Using VASP with PBE, we screen 9 crystals that contain carbon one by one for a mean nearest-neighbour distance of 2.172 Å within 0.010 Å.

The mean atomic mass, already known, is listed for each candidate:

| candidate | structure | mean atomic mass (u) |
|---|---|---|
| Ti6CrGeC4 | P-6m2 | 38 |
| Ti2VSiC2 | P6_3mc | 33 |
| Zr3C2N | Immm | 52 |
| GePb4C3 | P-43m | 117 |
| ZrHf3P3C | Amm2 | 91 |
| NaSr2CBr | P4mm | 58 |
| Ta3VCrC5 | R3m | 71 |
| LiFeC2O6 | R32 | 18 |
| ZrHfCN | P3m1 | 74 |

Among crystals that contain carbon, a higher mean atomic mass has mostly gone with a larger mean nearest-neighbour distance in earlier results, and this guides the search. The calculation begins with ZrHf3P3C and yields 2.460 Å. The value is too high. Ta3VCrC5, with a lower mean atomic mass (71 u), gives 2.167 Å. This crystal fulfils the requirement, and the search is complete after two runs.